Finding the biaxial strain in the (0001) plane at which HfZn2SnO6 (R3) reaches a target in-plane stress

The task is set for HfZn2SnO6 (R3). At which biaxial strain in the (0001) plane does its in-plane stress come to -6.73 GPa, within 0.60 GPa? Calculations with PBE in SIESTA are used to answer this. The runs are limited to -2, -1, +1 and +2 %.

At +2 %, a first value of 6.28 GPa is obtained. +1 % is chosen next. The reason is that the current value is too high and more stretching needs more tensile stress. The run at +1 % gives 3.18 GPa.

By a linear estimate, about -2.2 % is needed. This is rounded to -2 %. There, -6.70 GPa is obtained. The target of -6.73 GPa is therefore reached within the tolerance. The search stops here.

A summary of every run is given in the following table, in the order of calculation.

```
strain (%)  in-plane stress (GPa)
2                            6.28
1                            3.18
-2                          -6.70
```